### Search for a specific elastic constant C12 among crystals that contain vanadium

Which of the 10 crystals that contain vanadium has an elastic constant C12 within 4 GPa of 116 GPa? I calculated the candidates in turn with MACE-MPA-0, using MACE.

For each candidate, the volume per atom from earlier calculations is as follows.

| candidate | volume per atom (Å³) |
|---|---|
| Hf2V2WC5 (R-3m) | 10.59 |
| TiVC (R3m) | 11.99 |
| V7Cu (I4/mmm) | 13.10 |
| VWSi2Ge2 (P4mm) | 14.03 |
| V3Zn8Ag (P4/mmm) | 14.51 |
| Zr3HfV2N6 (P-3m1) | 11.28 |
| Nb2V2MoC5 (R-3m) | 10.27 |
| HfVO4 (P-42_1m) | 11.54 |
| V4GaNi4Si3 (P-43m) | 13.79 |
| Mg7V (Fm-3m) | 21.68 |

Among crystals that contain vanadium, a larger volume per atom has generally gone together with a lower elastic constant C12 in earlier results. The selection here is guided accordingly.

The calculation for Nb2V2MoC5, the first candidate, gives 193 GPa. The value is too high. Moving to a larger volume per atom, the next candidate was V3Zn8Ag, with 14.51 Å³, and it gave 92 GPa. A linear estimate from the last two results points to a volume per atom near 13.50 Å³. The closest remaining candidate is V4GaNi4Si3, at 13.79 Å³, which gives 121 GPa. A linear estimate from the last two points places the target near a volume per atom of 13.91 Å³. The closest remaining candidate is VWSi2Ge2, at 14.03 Å³, which yielded 117 GPa. This is the crystal in question, and the search ends after four runs.